The task is to find, among 12 crystals of two elements, one whose minimum direct gap is 2.525 eV within 0.200 eV. Calculations use PBE+D3(BJ) in VASP, one crystal at a time. All crystal structures had first been relaxed with PBEsol. The candidates and their known mean atomic masses:

| candidate | mean atomic mass (u) |
|---|---|
| Rb2S3 (Cmc2_1) | 53 |
| SiO2 (I-42d) | 20 |
| SnO2 (P3_221) | 50 |
| GeO2 (Fd-3m) | 35 |
| BP (zinc blende) | 21 |
| SnO2 (rutile) | 50 |
| KC (Immm) | 26 |
| Bi2O3 (R-3c) | 93 |
| GaAs (zinc blende) | 72 |
| InP (zinc blende) | 73 |
| Si3N4 (P6_3/m) | 20 |
| In2S3 (R-3c) | 65 |

Earlier results show a pattern for crystals of two elements. Those with a higher mean atomic mass mostly have a smaller minimum direct gap, which guides the next pick. SiO2 is run first and yields 5.840 eV. The result exceeds the target, so the search moves to a higher mean atomic mass: In2S3 (65 u) yields 0.816 eV. Below the target. A lower mean atomic mass is tried with GeO2 (35 u), which gives 2.475 eV. This crystal is the one looked for, found after three runs.